## Which of the crystals of space group P4/mmm meets a formation energy target

Of 13 crystals of space group P4/mmm, which reaches a formation energy of -2.48 eV/atom (tolerance 0.10 eV/atom)? Each candidate is calculated in turn with LDA in GPAW.

Known mean nearest-neighbour distance per candidate, taken from previous calculations:

| candidate | mean nearest-neighbour distance (Å) |
|---|---|
| Ti2CuRu | 2.606 |
| Sr2ZrTiO6 | 2.114 |
| Ba2InSbO6 | 2.159 |
| Y6GaPbB2 | 2.639 |
| MnZn2Ni | 2.469 |
| TiTaCo6 | 2.478 |
| Ba2TaAlO6 | 2.111 |
| CoPtSi4 | 2.332 |
| Ti2TaCo3 | 2.482 |
| Cu2RuMo | 2.531 |
| SrCuO2 | 2.085 |
| Al8CoNi3 | 2.411 |
| CoNi3Ge8 | 2.413 |

For crystals of space group P4/mmm, mean nearest-neighbour distance and formation energy have mostly risen together in earlier results: a larger mean nearest-neighbour distance, a higher formation energy. Candidates are picked accordingly.

First candidate: Ti2CuRu, with a formation energy of -0.39 eV/atom. A smaller mean nearest-neighbour distance should lower the result. Candidate CoPtSi4 (2.332 Å) gives -0.56 eV/atom. Since the value is above the target, Ba2TaAlO6 follows, with its smaller mean nearest-neighbour distance of 2.111 Å. It gives -3.35 eV/atom. From a linear estimate the target lies at a mean nearest-neighbour distance of about 2.180 Å. Ba2InSbO6, with 2.159 Å, comes nearest of those left and gives -2.44 eV/atom. The target was -2.48 eV/atom, and this crystal meets it. Search stopped after four runs.